Finding the pressure that gives SiGeSn2 (P-4m2) a chosen density

Calculations with PBEsol in GPAW are used to find out at which pressure the density of SiGeSn2 (P-4m2) equals 5.059 g/cm³, within 0.020 g/cm³. Only the following settings are available for runs: 0, 1.5, 3, 4.5 and 6 GPa.

A first calculation at 6 GPa yields 5.524 g/cm³. At this stage the value is too high. Physics helps with the next step: pressure raises the density. We therefore choose 4.5 GPa, which gives 5.424 g/cm³.

A straight line through the last two runs reaches the target at about -1.0 GPa. The nearest available setting is 0 GPa, which gives 5.070 g/cm³. This result is close enough to the target of 5.059 g/cm³, and we stop here after three runs.